Among 14 films that contain arsenic, we look for one whose ionisation energy is 5.09 eV, give or take 0.05 eV, using PBEsol in GPAW to calculate one candidate after another.

The following table lists the mean nearest-neighbour distance of the candidates, known from earlier calculations.

| candidate | crystal structure | film | mean nearest-neighbour distance (Å) |
|---|---|---|---|
| In3AsN2(100) | Imm2 | 3.7 Å | 2.15 |
| K2HgAs(10-10) | P6_3/mmc | 9.0 Å | 3.09 |
| Ga4As3P(010) | Cm | 6.0 Å | 2.41 |
| BaZn2As2(101) | – | 12 Å, As at the surface | 2.66 |
| Al3As2P(100) | I-4m2 | 6.0 Å | 2.40 |
| LiInAsCl(11-20) | R3m | 6.3 Å | 2.46 |
| SrCd2As2(0001) | P-3m1 | 7.3 Å | 2.73 |
| Al4AsP3(010) | Cm | 3.9 Å | 2.31 |
| AlInAs2(11-20) | R3m | 4.2 Å | 2.46 |
| GaIn3Sb2As2(010) | Cm | 6.6 Å | 2.60 |
| AlGa2SbAs2(100) | Pmn2_1 | 4.1 Å | 2.45 |
| In3SbAsP(11-20) | P3m1 | 6.5 Å | 2.61 |
| Al3AsPN(11-20) | P3m1 | 7.3 Å | 2.11 |
| BiAsTeO2(101) | – | 8 Å, As at the surface | 2.19 |

The search is guided by earlier results for films that contain arsenic, in which a larger mean nearest-neighbour distance usually came with a lower ionisation energy. Calculated first, In3AsN2(100) yields an ionisation energy of 5.26 eV. The value is above the target, so the next choice is Al4AsP3(010), with a larger mean nearest-neighbour distance of 2.31 Å, and it gives 5.95 eV. Contrary to the rule of thumb, Al4AsP3(010) lands further from the target, a sign that mean nearest-neighbour distance alone does not decide the outcome. We go on. Since the result is too high, the search turns to GaIn3Sb2As2(010), whose mean nearest-neighbour distance is larger at 2.60 Å. Its result is 4.76 eV. The result is too low. Aiming higher, we pick a candidate with a smaller mean nearest-neighbour distance, namely LiInAsCl(11-20) with 2.46 Å, and obtain 5.04 eV. This is the crystal the search was looking for, found after four runs.